Take 16 crystals of space group P-3m1. We look for a mean nearest-neighbour distance of 2.554 Å, with a tolerance of 0.030 Å. We calculate one crystal after another with PET-MAD-S 1.6 in UPET 0.3.1. Each candidate comes with a known mean atomic mass. The table shows these values.

| candidate | mean atomic mass (u) |
|---|---|
| Rb2LiAu3 | 128.13 |
| InAu3Sn4 | 147.57 |
| Ag2AuSb | 133.62 |
| KAgCl2 | 54.47 |
| HfNbP2 | 83.34 |
| Cs2TiWCl6 | 71.02 |
| LuYO3 | 62.37 |
| Mg3P2 | 26.97 |
| Cd3Se2S | 87.87 |
| Hf3Mo3C2N4 | 75.28 |
| CaBe2Sb2 | 60.32 |
| Sn2PbTe3 | 137.90 |
| Cs3Bi2Br9 | 109.70 |
| HfAl2CdO6 | 44.09 |
| HfTaMoC3 | 81.90 |
| BaMg2Sb2 | 85.89 |

Earlier results give us a hint for crystals of space group P-3m1. Those with a higher mean atomic mass mostly have a larger mean nearest-neighbour distance as well. We let this guide the choice.

Take HfTaMoC3 first. It gives 2.225 Å. The value is below the target. Next comes a crystal with a higher mean atomic mass: Rb2LiAu3, at 128.13 u. Its result is 3.049 Å. Use the last two results for a linear estimate. It gives a mean atomic mass near 100.36 u. The best match left is Cs3Bi2Br9, at 109.70 u, which gives 3.061 Å. The result for Cs3Bi2Br9 moved away from the target. That goes against the rule of thumb. So the mean atomic mass is not all that matters. With the value too high, HfNbP2 follows, having a lower mean atomic mass of 83.34 u. It gives 2.536 Å. So HfNbP2 is the answer. Its value of 2.536 Å lies within the tolerance.